### Finding a target transverse speed of sound among crystals that contain tellurium

Which of 14 crystals that contain tellurium has a transverse speed of sound of 2.9 km/s, within 0.1 km/s? This is answered by calculating the transverse speed of sound of one candidate at a time, with Stillinger-Weber in LAMMPS.

Earlier calculations give the volume per atom for every candidate, as shown in the following table.

| candidate | volume per atom (Å³) |
|---|---|
| Zn3CdHg2Te3Se3 (P31m) | 27.7 |
| Zn4Te3Se (Pmm2) | 26.9 |
| ZnCdHgTe3 (Imm2) | 31.9 |
| Zn10TeSe8S (Cm) | 23.1 |
| Zn5Te4Se (I-4m2) | 27.2 |
| Zn3CdHgTe5 (Cm) | 30.4 |
| Zn4TeSeS2 (I-42m) | 22.8 |
| Zn6Cd2TeSeS6 (Pm) | 22.5 |
| Cd4TeSeS2 (Cm) | 27.7 |
| Cd6Te3Se2S (P3m1) | 30.2 |
| Zn6TeSe3S2 (P3m1) | 23.0 |
| Zn2HgTe3 (Imm2) | 30.1 |
| Zn6TeSe4S (P3m1) | 23.4 |
| Cd4Te2SeS (P-42m) | 29.9 |

Within crystals that contain tellurium, previous results show an opposite trend between the two properties: as the volume per atom increases, the transverse speed of sound mostly decreases. The next candidate is chosen with this in mind.

First, Zn5Te4Se is calculated. Its transverse speed of sound is 2.1 km/s.

The last result is too low, so a crystal with a smaller volume per atom is next: Zn4TeSeS2, whose volume per atom is 22.8 Å³. It gives 2.7 km/s.

Too low, so the next choice is Zn6Cd2TeSeS6, whose volume per atom is smaller (22.5 Å³). The result is 2.8 km/s.

This crystal fits the search, and no further candidates are needed.